For a set of 12 crystals of four elements, a candidate with an effective electron mass of 0.460 mₑ, within 0.030 mₑ, was sought. The calculations were performed with VASP and PBE, one candidate at a time. Values of the minimum direct gap are available from earlier calculations for all candidates and are collected in the following table.

```
candidate,structure,minimum direct gap (eV)
MgCdGe2O6,R3,2.38
SiGe2Sn3N8,Pm,0.84
Mg3Zn3TeS5,P3m1,0.47
Cs2TiGe3O9,P6_3/m,3.07
Al4Sb2AsP,P-42m,0.65
Ca2SnTeO6,C2/m,1.94
InBiTeS2,Imm2,1.43
Zn3Cd4Te6Se,R3m,0.46
ZrHf2SnO8,Amm2,3.03
CdPb3Te3S,Pmm2,0.93
Al3Ga2As3P2,R3m,1.02
ZrSnSe2S2,C2,1.03
```

Candidates were selected with the help of earlier results for crystals of four elements, which show that a larger minimum direct gap mostly coincides with a larger effective electron mass. The first candidate was InBiTeS2, for which an effective electron mass of 0.900 mₑ was obtained. The result lay above the target. Accordingly, a candidate with a smaller minimum direct gap was selected, namely Zn3Cd4Te6Se (0.46 eV), which gave 0.060 mₑ. A straight line through the last two results put the target at a minimum direct gap of about 0.92 eV. Of the candidates left, CdPb3Te3S came nearest, at 0.93 eV, and gave 0.471 mₑ. Agreement within the tolerance was thereby obtained, and the search among the crystals was ended after three runs.